Crystals of the CdI2 type screened for maximum zone-centre phonon frequency without LO shift

The task is to find, among 13 crystals of the CdI2 type, one with a maximum zone-centre phonon frequency without LO shift of 519.5 cm⁻¹, within 20.0 cm⁻¹. Candidates are calculated one by one with rev-vdW-DF2 in VASP 6.6.1.

Below are the candidates with their volume per atom, taken from earlier calculations.

| candidate | volume per atom (Å³) |
|---|---|
| TaSe2 | 21.82 |
| VS2 | 16.67 |
| PdTe2 | 24.70 |
| SnS2 | 23.01 |
| VSe2 | 19.69 |
| MnCl2 | 22.33 |
| TaO2 | 12.61 |
| CdI2 | 35.96 |
| MnBr2 | 26.39 |
| PbI2 | 42.38 |
| ZrSe2 | 25.13 |
| NiO2 | 9.84 |
| CoCl2 | 19.86 |

For crystals of the CdI2 type, volume per atom and maximum zone-centre phonon frequency without LO shift mostly move in opposite directions in earlier results. A larger volume per atom thus points to a lower maximum zone-centre phonon frequency without LO shift. This rule is limited to crystals of the CdI2 type. For the first candidate, NiO2, the maximum zone-centre phonon frequency without LO shift is 633.5 cm⁻¹. The result is above the target, so we pick a crystal with a larger volume per atom. This is VS2, with 16.67 Å³. It yields 437.4 cm⁻¹. Drawing a straight line through the last two points gives a volume per atom near 13.81 Å³. TaO2, at 12.61 Å³, is the nearest remaining choice. It yields 578.5 cm⁻¹. The search ends without a match. The results so far and the search rule place the wanted volume per atom between 12.61 Å³ and 16.67 Å³. None of the untried candidates falls in that range. The closest result was 578.5 cm⁻¹, for TaO2.